Problem: determine the strain along a shortest lattice vector under uniaxial stress that gives BN (single layer) a maximum zone-centre phonon frequency without LO shift of 1337 cm⁻¹ ± 5 cm⁻¹. Method: r2SCAN, as run in the unnamed code. Only the settings -2.4, -1.2, 0, +1.2 and +2.4 % can be computed.

A first calculation at +1.2 % gives 1355 cm⁻¹. The target is lower than this. A second run, at -1.2 %, is needed to see in which direction to proceed, and it gives 1406 cm⁻¹. From a linear estimate based on the last two runs, the target should be reached at roughly +2.0 %. The nearest available setting is +2.4 %, so the next run is made there. It gives 1340 cm⁻¹. The target is reached within the tolerance after three runs, and the search ends here.